**Finding the share of Se replaced by Te that gives ZnBe3Se3S (R3m) a chosen Young's modulus**

At which share of Se replaced by Te does ZnBe3Se3S (R3m) reach a Young's modulus of 100.1 GPa, within 1.0 GPa? We determine this by MACE-MPA-0+D3(BJ) calculations with MACE 0.3.16. The runs can only be carried out at the following settings: 0, 33.3, 66.7 and 100 %.

At 66.7 %, the first calculation gives 92.6 GPa. Too low. To learn the direction, we make a second run at 100 %, which yields 85.6 GPa. A straight line through the last two runs reaches the target at about 31 %. The nearest available setting is 33.3 %, which gives 100.2 GPa. The result is within the tolerance, which completes the search. In total we made three runs.